Question: at which pressure does the volume per atom of Cs2LiSbI6 (Fm-3m) reach 36.06 Å³, within 0.40 Å³? Answered with PBEsol calculations in VASP 6.6.1. Only the settings 0, 1.5, 3 and 6 GPa are open for runs.

The first run, at 0 GPa, gives 40.98 Å³. The last result is too high, and pressure lowers the volume per atom. The next run therefore uses 1.5 GPa and gives 37.99 Å³. Drawing a straight line through the last two results gives about 2.5 GPa. 3 GPa is the nearest setting and yields 35.98 Å³. This is within the tolerance, so the search ends.